Among 11 crystals of four elements, the search is for one with a transverse speed of sound of 4.13 km/s within 0.09 km/s, using PET-OMat-S calculations in UPET 0.3.1, one candidate at a time.

Each candidate's volume per atom, known from earlier calculations, appears in the following table.

| candidate | volume per atom (Å³) |
|---|---|
| AlFe2SbO6 (R3) | 10.72 |
| InBPN (P3m1) | 14.12 |
| Mn6Cd2CN (P4/mmm) | 12.83 |
| Ti3CrMoN5 (I4mm) | 9.54 |
| Li2AlGaGe2 (Ima2) | 18.25 |
| Cd4TeSeS2 (Amm2) | 29.49 |
| Co2NiRuSi8 (Cm) | 13.60 |
| Sn4Te2SeS (P4/mmm) | 29.84 |
| TiTaNb2Rh4 (Amm2) | 15.81 |
| Nb2CrMoN2 (P2_1/m) | 12.03 |
| Ta2NbWMo2 (Cmm2) | 16.97 |

The choice draws on earlier results for crystals of four elements: those with a larger volume per atom mostly show a lower transverse speed of sound. For TiTaNb2Rh4, the first candidate, the transverse speed of sound comes out as 2.54 km/s. Too low. Next comes Ti3CrMoN5, whose volume per atom is smaller, at 9.54 Å³, and its result is 4.09 km/s. Its value matches the target of 4.13 km/s within the tolerance, so the search ends here.